Calculations with PBEsol in the unnamed plane-wave code were run to find the pressure that brought the maximum zone-centre phonon frequency without LO shift of GeN2 (Pa-3) to 1012.26 cm⁻¹ within 3.00 cm⁻¹. Only the settings 0, 5, 10, 15 and 20 GPa were available for runs.

The search started at 10 GPa, which gave 1030.38 cm⁻¹. The first value was above the target. A probe at 5 GPa was made next and yielded 1012.78 cm⁻¹. The result met the target of 1012.26 cm⁻¹ within the tolerance, so no further runs were made.